The bulk modulus of 9 crystals of two elements is computed candidate by candidate at the RPBE level in SIESTA until a value of 133.3 GPa within 8.0 GPa is obtained. The volume per atom of each candidate, as known from earlier calculations, is listed in the following table.

| candidate | structure | volume per atom (Å³) |
|---|---|---|
| Al2O3 | R-3c | 8.9 |
| Mg7Cd | P-6m2 | 23.0 |
| HfN | WC type | 12.3 |
| TaC | P6_3/mmc | 13.3 |
| ScAg | CsCl type | 20.9 |
| NiSi2 | fluorite | 13.8 |
| GaAs | wurtzite | 25.0 |
| HfN | rock salt | 12.0 |
| HfAs | rock salt | 20.7 |

For crystals of two elements, it is known from earlier results that the bulk modulus is mostly lower where the volume per atom is larger. This relation is applied when candidates are chosen.

A value of 250.9 GPa is obtained for TaC, the first candidate. The result lies above the target, and the next candidate is therefore ScAg, whose volume per atom is larger at 20.9 Å³. A value of 78.9 GPa is obtained. As the result is too low, HfAs is calculated next, its volume per atom of 20.7 Å³ being smaller. It yields 120.6 GPa. The value falls short of the target, so a candidate with a smaller volume per atom is chosen. For NiSi2 (13.8 Å³), 133.6 GPa is obtained. This result is within the tolerance, so this crystal was identified as the one sought.